Screening of crystals of space group C2/c for a specified volume per atom

To find which of 9 crystals of space group C2/c reaches a volume per atom of 14.22 Å³ to within 0.50 Å³, candidates were calculated in turn using PET-MAD-S 1.6+D3(BJ) as implemented in UPET 0.3.1.

The candidates are listed below together with their known mean atomic masses.

| candidate | mean atomic mass (u) |
|---|---|
| BaTiS4 | 52 |
| SiF4 | 21 |
| TiBr4 | 73 |
| RuO4 | 33 |
| BiSbN2F2 | 66 |
| AuSbS3 | 83 |
| SnF4 | 39 |
| Rb2KF3 | 45 |
| CaC2 | 21 |

Earlier results for crystals of space group C2/c show that those with a higher mean atomic mass mostly have a larger volume per atom, and this trend guided the choice.

The search begins with RuO4, which gives 15.18 Å³. Too high a value calls for a lower mean atomic mass, so SiF4, with 21 u, follows and gives 14.15 Å³. Its result meets the target of 14.22 Å³ within the tolerance, which identifies it as the crystal sought.